Finding the shear strain between [11-20] and [1-100] that gives FeCo4Ni3 (P3m1) a chosen maximum atomic spin moment

At which shear strain between [11-20] and [1-100] does the maximum atomic spin moment of FeCo4Ni3 (P3m1) reach 2.185 μB, within 0.010 μB? We answer this with calculations using PBEsol in VASP. The available settings are 0, +1.8, +3.6 and +5.4 %. Values between them cannot be run.

The first setting tried is 0 %, which gives 2.136 μB. The result of the first run, made at the edge of the range of settings, was below the target. This leaves settings on one side only. Of these, +3.6 % is run next, with the result 2.190 μB. This result is within the tolerance, and the search ends after two runs. Interpolated between the runs, the setting that gives exactly 2.185 μB is about +3.27 %.